We determine at what pressure the lattice parameter a of Ba2ZrTiO6 (P4/mmm) comes to 5.6741 Å within a tolerance of 0.0070 Å. The calculations are carried out with rigid-ion Morse in LAMMPS 22 Jul 2025. Runs are available at 0, 4, 8 and 16 GPa and at no other setting.

The search opens with a run at 0 GPa, which gives 5.7535 Å. As the current result is too high and pressure usually shortens the lattice parameters, the search continues on the side this indicates, with 8 GPa. That run gives 5.6728 Å. Since this falls inside the tolerance, the search ends, after two runs in total. Interpolation between the results places the exact value of 5.6741 Å at about 7.87 GPa.